Target: a transverse strain of 0.8 % ± 0.1 % for InMo3Se3 (P6_3/m), by adjusting the strain along [11-20] under uniaxial stress. Calculations: PET-OMat-S, UPET. Runs are restricted to -3, -1.5, +1.5 and +3 %, and no other settings can be requested.

We start at +1.5 % and obtain -0.5 %. A crystal that is stretched in one direction usually shrinks across it. With the value so far too low, the search continues at -1.5 %, which yields 0.4 %. A linear estimate from the last two points puts the target near -2.8 %. We run at -3 %, the closest setting, and get 0.8 %. With this result inside the tolerance, the search is complete.

Below is the full list of runs described above, in chronological order.

<table>
<tr><th>strain (%)</th><th>transverse strain (%)</th></tr>
<tr><td>1.5</td><td>-0.5</td></tr>
<tr><td>-1.5</td><td>0.4</td></tr>
<tr><td>-3</td><td>0.8</td></tr>
</table>